## Finding a crystal with the wanted effective electron mass among crystals that contain copper

We search 15 crystals that contain copper for one with an effective electron mass of 0.71 mₑ, within 0.05 mₑ, and calculate each candidate in turn with PBEsol in SIESTA.

For each candidate, we already know the minimum direct gap from previous calculations. The table collects these values.

```json
[
  {"candidate": "HfCu2HgSeS3", "structure": "Cm", "minimum direct gap (eV)": 0.86},
  {"candidate": "Al3CuP2Se2", "structure": "P-4m2", "minimum direct gap (eV)": 0.89},
  {"candidate": "KCuTe", "structure": "P4/nmm", "minimum direct gap (eV)": 0.90},
  {"candidate": "Cu3TeS3Cl", "structure": "R3m", "minimum direct gap (eV)": 0.85},
  {"candidate": "Zn2AlCuS4", "structure": "I-42m", "minimum direct gap (eV)": 1.92},
  {"candidate": "K2Cu2TeSe", "structure": "P4mm", "minimum direct gap (eV)": 0.56},
  {"candidate": "GaCuS2", "structure": "R-3m", "minimum direct gap (eV)": 1.46},
  {"candidate": "Cs2InCuCl6", "structure": "P-3m1", "minimum direct gap (eV)": 1.10},
  {"candidate": "ScZn2CuS4", "structure": "I-42m", "minimum direct gap (eV)": 2.09},
  {"candidate": "Cs2ScCuCl6", "structure": "P-3m1", "minimum direct gap (eV)": 1.82},
  {"candidate": "CsZrCuN2", "structure": "P-4m2", "minimum direct gap (eV)": 1.17},
  {"candidate": "CuCSN", "structure": "P6_3mc", "minimum direct gap (eV)": 2.65},
  {"candidate": "TaCu3S4", "structure": "P-43m", "minimum direct gap (eV)": 2.42},
  {"candidate": "Al3CuAs2Se2", "structure": "P-4m2", "minimum direct gap (eV)": 0.97},
  {"candidate": "AlInCu2Se4", "structure": "I-4", "minimum direct gap (eV)": 0.41}
]
```

We choose candidates using a trend from earlier results for crystals that contain copper: where the minimum direct gap is larger, the effective electron mass is mostly larger. First comes GaCuS2, with a result of 0.31 mₑ. The value falls short, and ScZn2CuS4 (minimum direct gap 2.09 eV, which is larger) comes next, giving 0.70 mₑ. The search therefore ends with this crystal as the one we are looking for.